Which of 10 crystals that contain aluminium has a bulk modulus of 113.1 GPa, within 2.0 GPa? Candidates are calculated one at a time with LDA using CP2K 2026.2. Previously calculated values of the volume per atom are shown below. Each row is one candidate.

```
candidate             volume per atom (Å³)
Al2GaSb3 (I-4m2)                    28.192
Al2GaInSb4 (Pm)                     29.495
AlInS3 (R32)                        19.084
ZrTiAl6 (P4/nmm)                    15.723
AlGa4As5 (I-4)                      22.235
Al2GaBiAs2 (P3m1)                   24.962
Al2In2As3P (Amm2)                   24.131
Al3As2P (I-4m2)                     21.520
AlGaInSb3 (P3m1)                    29.941
Al2Co (antifluorite)                14.197
```

The choice of candidate relies on earlier results for crystals that contain aluminium. In those results, the bulk modulus is mostly lower where the volume per atom is larger.

For AlGaInSb3, the first candidate, the bulk modulus is 52.0 GPa. The result is below the target. The next candidate should have a smaller volume per atom. That is AlInS3, at 19.084 Å³, which gives 95.6 GPa. A linear estimate from the last two results points to a volume per atom near 14.726 Å³. The closest remaining candidate is Al2Co (14.197 Å³). Its result is 130.8 GPa. From a straight line through the last two results, the volume per atom should be about 16.654 Å³. ZrTiAl6, with 15.723 Å³, is the nearest one left. It gives 113.8 GPa. The search is complete after four runs. This crystal meets the target.